## Locating the strain along [001] under uniaxial stress at which Si3GeSnC3 (Pm) reaches a target volume per atom

Calculations with PBE in GPAW 26.7.0 determine the strain along [001] under uniaxial stress at which Si3GeSnC3 (Pm) has a volume per atom of 14.37 Å³, to within 0.01 Å³. Runs are available only at -0.75, 0, +0.75 and +1.5 %.

First run, at 0 %: 14.31 Å³. Stretching a crystal usually gives it more volume. With the value too low, the next run uses +0.75 % and gives 14.37 Å³. The result lies within tolerance. Total: two runs.